### Minimum direct gap of SrF2 (fluorite) as a function of biaxial strain in the (110) plane

The question addressed here is at which biaxial strain in the (110) plane the minimum direct gap of SrF2 (fluorite) comes to 10.341 eV within 0.008 eV. Calculations with G0W0@PBE in VASP 6.6.1 provide the answer. All structures had been relaxed with PBEsol prior to the calculations reported here. Calculations are available only at the settings -1.6, -0.8, 0, +0.8 and +1.6 %.

The search begins at 0 %, where the result is 10.306 eV.

The value is below the target, but one result cannot show how the setting should change. A second run at -0.8 % gives 10.323 eV.

A linear estimate from the last two results places the target near -1.65 %. The closest setting available, -1.6 %, yields 10.345 eV.

The result therefore matches the target of 10.341 eV within the tolerance, and no further runs are needed.